**Share of Li replaced by Na required for a given longitudinal speed of sound in LiCl (rock salt)**

The share of Li replaced by Na at which LiCl (rock salt) attains a longitudinal speed of sound of 5.1 km/s, within 0.1 km/s, is sought through calculations with PBEsol in VASP. The computed data cover only the settings 0, 25, 50, 75 and 100 %.

A first calculation at 75 % yields 4.8 km/s. This is too low, and the direction is not yet known, so a second run is made at 100 %, giving 4.6 km/s. Since the value moved away from the target, 25 %, on the opposite side, is tried: 5.3 km/s. By a straight line through the two latest runs, the target lies at about 46 %, so 50 % is next, giving 5.0 km/s. This meets the target within the tolerance and concludes the search.

The following table lists all runs in chronological order.

```
share replaced (%)  longitudinal speed of sound (km/s)
75                                                 4.8
100                                                4.6
25                                                 5.3
50                                                 5.0
```